### In6Sb2As3P (P3m1): density against biaxial strain in the (0001) plane

Which biaxial strain in the (0001) plane brings the density of In6Sb2As3P (P3m1) to 6.941 g/cm³? We accept results within 0.020 g/cm³. Each run is done with the unnamed plane-wave code at the r2SCAN level. Runs can be done at -2.4, -1.2, 0, +1.2 and +2.4 % and nowhere else. Any answer has to come from one of these settings.

The search begins at 0 %, with a result of 6.759 g/cm³.

The last result is too low. The relevant physics is that stretching a crystal usually lowers its density. -2.4 % lies on the side this suggests. Its result is 6.935 g/cm³.

That is close enough to 6.941 g/cm³. We stop after two runs.